### Al3B5N8 (Pmm2): adjusting the pressure to match a given minimum direct gap

The task: find the pressure at which Al3B5N8 (Pmm2) has a minimum direct gap of 4.21 eV, give or take 0.01 eV. Each trial is an HSE06@PBE calculation run in GPAW 26.7.0. Keep in mind that the geometries come from an earlier relaxation with rev-vdW-DF2. For this exercise, a calculation can be done at 0, 1, 2 and 3 GPa, but not in between or beyond these values.

Run one is at 0 GPa and yields 4.10 eV. We began at one end of the range and got a value below the target. The search can only continue in one direction now. Trying 2 GPa gives 4.30 eV. From the last two results, a straight line suggests about 1.1 GPa. So we try 1 GPa, the nearest available setting. The result is 4.21 eV. That is close enough to the target of 4.21 eV, and we can stop.